Among 15 crystals that contain lead, a crystal with a volume per atom of 22.3 Å³, within 0.6 Å³, was sought. Candidates were calculated one after another using WC in GPAW.

The candidates and their known mean atomic mass were as follows.

| candidate | mean atomic mass (u) |
|---|---|
| HfPbO3 (P4mm) | 86.7 |
| Sr6SnPbO2 (Fm-3m) | 88.4 |
| LiPb (CsCl type) | 107.1 |
| PbAs2O6 (P-31m) | 50.3 |
| GePbP2 (I-42d) | 85.4 |
| Si7Pb (Amm2) | 50.5 |
| BaGe2PbO6 (Fm-3m) | 58.6 |
| NbRhPb (half-Heusler) | 134.3 |
| PbTe (P6_3/mmc) | 167.4 |
| Ba2TiPbO6 (Fm-3m) | 62.6 |
| PbSe (CsCl type) | 143.1 |
| Si5PbN8 (F-43m) | 32.8 |
| PbS (rock salt) | 119.6 |
| Ba3PbO4 (Amm2) | 85.4 |
| Ge3Pb (P-4m2) | 106.3 |

In earlier results for crystals that contain lead, a larger volume per atom was mostly found where the mean atomic mass was higher. This trend guided the search.

1. Starting with BaGe2PbO6, the result was 11.7 Å³.
2. Being too low, the value called for a crystal with a higher mean atomic mass. LiPb, at 107.1 u, was chosen and gave 21.9 Å³.

This crystal met the tolerance, and the search ended with it. In total, two runs were made.